The aim is to find the share of Sn replaced by Ta at which the maximum gap near the Fermi level of ZnSnO3 (R-3) reaches 1.83 eV, to within 0.01 eV. This is answered with r2SCAN-L calculations in VASP 6.6.1. Each structure had already been relaxed with r2SCAN, and these calculations were performed on the resulting geometries. Runs may be carried out at 0, 7.14, 12.5 and 25 %, and at no other settings.

Starting at 7.14 % yields 1.87 eV.

This is above the target, and a single run does not show which way to move, so a second run is made at 0 %. It gives 1.83 eV. The target is reached to within tolerance, and the search ends.